At what biaxial strain in the (001) plane does the volume per atom of Al2In5N7 (C2) reach 13.97 Å³, within 0.02 Å³? Calculations with PBEsol in VASP answer this. We may pick from -1.6, -0.8, 0, +0.8 and +1.6 %. No other setting can be run.

The first run, at 0 %, gives 13.85 Å³. We know that stretching a crystal usually gives it more volume. The current value is too low. This points to +0.8 % as the next setting. The result is 13.96 Å³. Close enough. The target of 13.97 Å³ is reached, and the search ends after two runs.